# Screening films with (110) faces for a target ionisation energy

Question: which of 9 films with (110) faces has an ionisation energy of 5.728 eV, within 0.100 eV? The ionisation energy is calculated with HSE06@PBE in GPAW, one candidate at a time. The structures were relaxed beforehand with PBEsol, a different method. Earlier calculations give the band gap of each candidate:

```
candidate,crystal structure,film,band gap (eV)
Cs2SnCl6(110),Fm-3m,14.6 Å,4.04
LiI(110),rock salt,10.5 Å,4.46
SnO2(110),I4_1/amd,4.3 Å,2.83
SiC(110),zinc blende,"10.8 Å, H-capped",2.75
CdTe(110),zinc blende,4.6 Å,2.70
BeO(110),P4_2/mnm,4.9 Å,6.81
Mg5Zn2O7(110),–,"10 Å, Zn at the surface",2.90
Ga2InN3(110),–,"10 Å, In at the surface",1.16
YAl2N3(110),Cmc2_1,15.0 Å,3.17
```

Since a larger band gap has mostly meant a higher ionisation energy for films with (110) faces in earlier results, the next candidate is picked by its band gap.

Ga2InN3(110) comes first. Its ionisation energy is 5.475 eV.

The result is too low. Next comes CdTe(110), whose band gap is larger (2.70 eV). It gives 5.757 eV.

This is the crystal that was wanted, and the search ends.